The question is which biaxial strain in the (0001) plane gives MgWN2 (P6_3/mmc) a minimum direct gap of 1.92 eV, with a tolerance of 0.01 eV. mBJ calculations in VASP settle it. The calculations start from structures already relaxed with HSE06. Runs are restricted to -1, 0, +1 and +2 %, and the search is confined to these settings.

The search begins at 0 %, with a result of 1.98 eV. Since the result is too high and a single run says nothing about direction, +2 % is tried next. The result is 1.87 eV.

A straight line through the last two runs reaches the target at about +1.1 %. The nearest available setting, +1 %, gives 1.92 eV. That meets the target: at +1 %, the result is 1.92 eV, after three runs.